The question is at which biaxial strain in the (100) plane the mean nearest-neighbour distance of Cd4HgSe5 (I-4m2) reaches 2.654 Å, within 0.001 Å. I answered it with PBEsol calculations in VASP. The setup allows runs at 0, +1, +2 and +3 % and at no other settings.

Run one, at +3 %: 2.662 Å.

The value so far is too high. Since stretching a crystal usually moves its atoms apart, the next run was +1 %, which gave 2.647 Å.

From a straight line through the last two points, the target falls at about +1.9 %. At +2 %, the nearest setting, the result is 2.654 Å.

That is close enough to 2.654 Å, so no further runs are needed.